# Worked example: a target change in volume per atom among point defects in crystals that contain bismuth

Exercise: which of 16 point defects in crystals that contain bismuth has a change in volume per atom of 0.73 %, within 0.10 %? The change in volume per atom is calculated with PBE+D3(BJ) in the unnamed plane-wave code, one candidate at a time.

From earlier calculations, the candidates have the following values of distance to the site's neighbours.

```
candidate    crystal structure                      defect  mean distance to neighbours (Å)
Bi3Te2S                  P-3m1   O-doped, cell of 36 atoms                             2.33
BiSbTeSe2                  R3m  As-doped, cell of 35 atoms                             2.74
BiI                       C2/m   S-doped, cell of 24 atoms                             2.62
BiSb3Te6                    P1   I-doped, cell of 30 atoms                             3.31
Bi3SbTe6                   R3m                    16.7% Sn                             3.10
Bi2SeO5                   Aem2  Sn-doped, cell of 32 atoms                             2.00
Bi2SO5                    Aem2  Sn-doped, cell of 32 atoms                             2.56
MnBi2Te2Se2                 Cm   S-doped, cell of 28 atoms                             2.75
Bi8TeSe3                  P3m1  Sb-doped, cell of 48 atoms                             3.22
BiSb3Te4S2                 R3m   N-doped, cell of 30 atoms                             2.28
Bi2Sb2Te5S                  Pm  Cl-doped, cell of 40 atoms                             2.99
Bi2Se3                    R-3m                     16.7% P                             2.73
Bi3SbTe3Se3                 Cm  Pb-doped, cell of 30 atoms                             3.12
Bi2Sb4Te9                   Cm  Br-doped, cell of 30 atoms                             3.23
AgBiP2Se6                  R-3  As-doped, cell of 40 atoms                             2.29
BiSb3Te5Se                 R3m  Sn-doped, cell of 40 atoms                             3.09
```

Earlier results for point defects in crystals that contain bismuth show that a larger distance to the site's neighbours mostly goes with a larger change in volume per atom. This guides the choice.

1. The search begins with S-doped MnBi2Te2Se2, giving -0.60 %.
2. Since the value is too low, Pb-doped Bi3SbTe3Se3 follows, its distance to the site's neighbours being larger at 3.12 Å. It yields -0.35 %.
3. Too low, so the next pick has a larger distance to the site's neighbours: I-doped BiSb3Te6, 3.31 Å, giving 0.67 %.

Its value matches 0.73 % within the tolerance, so this is the crystal looked for.